# Selecting among films with (110) faces a crystal with a prescribed surface energy

From 12 films with (110) faces, a crystal is to be identified whose surface energy is 1.624 J/m², within 0.100 J/m². The surface energy is obtained one candidate at a time from PBE calculations in SIESTA.

Earlier calculations provide the mean nearest-neighbour distance for every candidate, as shown below.

| candidate | crystal structure | film | mean nearest-neighbour distance (Å) |
|---|---|---|---|
| In(110) | bcc | 16.2 Å | 3.29 |
| NaBr(110) | rock salt | 10.6 Å | 2.94 |
| InSb(110) | zinc blende | 14.1 Å | 2.87 |
| WMoN(110) | I4_1md | 7.5 Å | 2.03 |
| Pb2TeS(110) | P4/mmm | 6.3 Å | 2.90 |
| IrO2(110) | rutile | 12.6 Å | 1.97 |
| In2Ni3Bi2(110) | C2/m | 7.9 Å | 2.60 |
| InTe(110) | rock salt | 20.0 Å | 3.10 |
| Ir(110) | fcc | 4.1 Å | 2.57 |
| AlPd(110) | CsCl type | 10.8 Å | 2.61 |
| ScInN2(110) | P4/mmm | 6.9 Å | 2.25 |
| AlNi(110) | CsCl type | 12.1 Å | 2.48 |

The choice is guided by earlier results for films with (110) faces: where the mean nearest-neighbour distance is larger, the surface energy mostly takes a smaller value.

Starting with In2Ni3Bi2(110), the calculated surface energy is 0.948 J/m².

To raise the result, the search moves to a smaller mean nearest-neighbour distance: ScInN2(110), with 2.25 Å, gives 0.954 J/m².

As the value falls short of the target, the next candidate should have a smaller mean nearest-neighbour distance. This is IrO2(110), at 1.97 Å, which gives 1.616 J/m².

This crystal therefore satisfies the condition, and the search ends after three runs.